At what pressure does the mean nearest-neighbour distance of GeTe (R3m) come to 2.809 Å within 0.002 Å? I determined this with r2SCAN calculations in GPAW. The available runs cover 0, 1.5, 3, 4.5 and 6 GPa and nothing in between.

My first calculation is at 4.5 GPa. It gives 2.783 Å. With the value too low, I used what is known from physics: pressure usually brings the atoms closer together. That pointed me to 3 GPa, and the run gave 2.792 Å. A straight line through the last two runs reaches the target at about 0.2 GPa. The nearest setting available is 0 GPa, which gives 2.810 Å. This result meets the target within the tolerance, and three runs were enough.